# Setting the in-plane stress of Si3Ge2SnC2 (Pmm2) by adjusting the biaxial strain in the (100) plane

I want the biaxial strain in the (100) plane at which Si3Ge2SnC2 (Pmm2) has an in-plane stress of -3.930 GPa, to within 0.400 GPa. To find it, I run PBEsol calculations in GPAW. Only the following settings can be computed: -2.4, -1.2, +1.2 and +2.4 %.

I start at +1.2 %, which gives 2.373 GPa.

-2.4 % is the next setting I try, because the value is too high and more stretching needs more tensile stress. It yields -4.054 GPa. I am now within the tolerance of the target and stop after two runs.